### The formation energy of crystals that contain zirconium: a targeted search

Calculations with r2SCAN in VASP 6.6.1 are used to identify which of 14 crystals that contain zirconium has a formation energy of −0.5262 eV/atom, within 0.1000 eV/atom. The candidates are treated one at a time.

Values of the mean nearest-neighbour distance, known from earlier calculations, are tabulated below for all candidates.

| candidate | mean nearest-neighbour distance (Å) |
|---|---|
| Zr2HfPb3S9 (Cmmm) | 2.57 |
| Zr3TiC4 (Pm-3m) | 2.32 |
| ZrTi3O8 (Pmmm) | 1.97 |
| ZrHfO4 (Cmmm) | 2.08 |
| Zr3HfNb4N8 (P-6m2) | 2.23 |
| ZrTiSe4 (C2/m) | 2.52 |
| ZrHfW2Mo2 (Imm2) | 2.83 |
| Zr3CN2 (P-6m2) | 2.29 |
| Zr2Rh (I4/mcm) | 2.80 |
| ZrHfTiO6 (P3m1) | 2.11 |
| Zr2NiPtSi4 (Pm) | 2.50 |
| Zr2Ir (I4/mcm) | 2.81 |
| Zr3Hf5Si8 (Pm) | 2.58 |
| ZrTi2CN2 (I4mm) | 2.12 |

For crystals that contain zirconium, earlier results indicate that the formation energy is mostly higher where the mean nearest-neighbour distance is larger. The choice of the next candidate follows this.

1. The first crystal calculated is Zr3Hf5Si8, with the result −0.9017 eV/atom.
2. The result lies below the target. Moving to a larger mean nearest-neighbour distance, the next candidate is Zr2Rh, at 2.80 Å, and it gives −0.5998 eV/atom.

This identifies the crystal sought, after two runs.